At which pressure does the shortest interatomic distance of AlN (zinc blende) reach 1.902 Å, within 0.001 Å? Calculations with PBE in the unnamed plane-wave code can answer this. Runs were possible at a fixed set of settings only. These were -2, 0, 0.3, 0.7, 1.5, 3, 5, 7.5 and 10 GPa.

A first calculation at 0 GPa gives 1.907 Å. The search tries 0.7 GPa next and gets 1.904 Å. The reason for this choice is simple. The value was too high, and pressure usually brings the atoms closer together. Fitting a straight line to the last two runs gives about 1.17 GPa. So the next run is at 1.5 GPa. It gives 1.902 Å. Done. At 1.5 GPa, we get 1.902 Å. In total, the search needed three runs.

Below is a list of every run, from first to last.

<table>
<tr><th>pressure (GPa)</th><th>shortest distance (Å)</th></tr>
<tr><td>0</td><td>1.907</td></tr>
<tr><td>0.7</td><td>1.904</td></tr>
<tr><td>1.5</td><td>1.902</td></tr>
</table>